Problem: at which pressure does the volume per atom of In3Te2S (I4/mmm) reach 27.1 Å³, within 0.1 Å³? Calculations with r2SCAN in the unnamed plane-wave code answer this. Admissible settings: 0, 1.5, 3 and 6 GPa. No intermediate values can be computed.

The first run, at 6 GPa, gives 25.3 Å³.

The last result is too low, and pressure lowers the volume per atom. Accordingly, 1.5 GPa is tried next. It yields 27.1 Å³. The tolerance is met, so no further run is needed.